# Looking for the pressure that gives Ag4Bi (Ccce) the wanted lattice parameter a

Goal for Ag4Bi (Ccce): find the pressure at which its lattice parameter a reaches 5.6761 Å, within 0.0020 Å. We calculate this with PBE in VASP. The available settings are limited to 0, 0.5, 1 and 1.5 GPa, and the answer must be sought among these.

The first run, at 0 GPa, gives 5.7078 Å. With the value too high and knowing that pressure usually shortens the lattice parameters, we step over to 1 GPa. That run gives 5.6863 Å. From a straight line through the two latest results, the target should be near 1.47 GPa. At 1.5 GPa, the closest option, the result is 5.6758 Å. That matches 5.6761 Å within the tolerance. Search finished.